Using MACE-MPA-0 in MACE, we determined the share of Ge replaced by Si required for the density of Ge (diamond) to equal 2.23 g/cm³ within 0.10 g/cm³. Runs are available at 0, 37.5, 62.5, 75 and 100 % and at no other settings.

At 0 %, the initial run gave a value of 5.16 g/cm³. An extreme setting was used for the first run, and its value exceeded the target. The remaining candidates therefore all lay to one side of it. Moving to 37.5 % gave 4.21 g/cm³. The value moved towards the target without reaching it. A further calculation at 62.5 % returned 3.48 g/cm³. The change was in the correct direction but insufficient, and we therefore proceeded to 100 %, which yielded 2.28 g/cm³. With this value inside the tolerance, the search was concluded.